# Dependence of the refractive index of BaCl2 (Pnma) on share of Cl replaced by I

We sought the share of Cl replaced by I at which the refractive index of BaCl2 (Pnma) reaches 1.932, within 0.020, using LDA calculations in the unnamed code. The accessible settings are restricted to 0, 12.5, 62.5, 87.5 and 100 %.

A first calculation at 87.5 % yielded 2.162.

The value was too high, but one run cannot show the direction. We therefore ran a second calculation at 100 % and obtained 2.189.

Since the last step led away from the target, the next run was placed at 62.5 % in the opposite direction. It yielded 2.062.

The last two runs define a straight line that meets the target at roughly 24 %. The nearest setting we could use was 12.5 %, and it gave 1.927.

This meets the tolerance. In total, the search required four runs.